Among 12 films with (10-10) faces that contain carbon, I looked for one with a density of states near the Fermi level of 0.53 states/eV per atom, within 0.02 states/eV per atom, calculating one at a time with PBE in GPAW.

For each candidate, the mean nearest-neighbour distance is known from previous calculations:

| candidate | crystal structure | film | mean nearest-neighbour distance (Å) |
|---|---|---|---|
| Ta2Nb4C3(10-10) | – | 8 Å, Ta at the surface | 2.1488 |
| NbC(10-10) | P6_3/mmc | 9.6 Å | 2.1113 |
| Zr2CN(10-10) | R-3m | 4.7 Å | 2.1172 |
| Ta2VC3(10-10) | P-3m1 | 10.8 Å | 2.0710 |
| TaVC2(10-10) | R-3m | 4.4 Å | 1.9878 |
| TiMoC2(10-10) | R-3m | 5.3 Å | 1.9901 |
| Nb2C(10-10) | – | 8 Å, Nb at the surface | 2.1484 |
| Mo4AsC3(10-10) | – | 10 Å, As at the surface | 2.1888 |
| MoC(10-10) | NiAs type | 7.6 Å | 2.1344 |
| HfTi2C3(10-10) | P-3m1 | 8.2 Å | 2.0828 |
| Ta4W2C3(10-10) | – | 8 Å, W at the surface | 2.1322 |
| WSiC2(10-10) | P6_3mc | 10.8 Å | 1.9004 |

Earlier results for films with (10-10) faces that contain carbon show that those with a larger mean nearest-neighbour distance mostly have a higher density of states near the Fermi level as well, so I used that to guide the choice.

First up was Nb2C(10-10), with a result of 0.88 states/eV per atom.

The value was above the target. Going to a smaller mean nearest-neighbour distance meant TiMoC2(10-10), at 1.9901 Å, which gave 0.54 states/eV per atom.

This one fits, and the search ended after two runs.